## Search over biaxial strain in the (010) plane for the volume per atom of TiTaSiGe (Pmm2)

Goal: find the biaxial strain in the (010) plane at which the volume per atom of TiTaSiGe (Pmm2) reaches 15.847 Å³, within 0.020 Å³. Calculations with PET-OMAD-S in UPET. Only -1.6, -0.8, 0, +0.8 and +1.6 % are open for calculation.

Run 1: 0 %, result 15.585 Å³. As stretching a crystal usually gives it more volume, a value that is too low calls for a step toward +1.6 %. That run gives 15.849 Å³. This is within tolerance of the target, so the search ends.